## Finding the biaxial strain in the (11-20) plane that gives CsClO3 (R3m) a target minimum optical phonon frequency

The question here is which biaxial strain in the (11-20) plane brings the minimum optical phonon frequency of CsClO3 (R3m) to 50.70 cm⁻¹ within 0.40 cm⁻¹, and we address it with PBE in VASP. Because the runs could be performed only at -1.5, -0.75, 0, +0.75 and +1.5 %, the search for the wanted value is restricted to these settings.

We begin at 0 %, which yields 56.02 cm⁻¹.

The value is too high. Because one run cannot indicate the direction, a second one at -1.5 % is needed, and it gives 58.99 cm⁻¹.

The last step went the wrong way, so the next run is at +0.75 %, on the other side. It gives 53.51 cm⁻¹.

A straight line through the last two runs reaches the target at about +1.90 %. The nearest available setting is +1.5 %, which gives 50.94 cm⁻¹.

This lies within the tolerance, so the search ends here.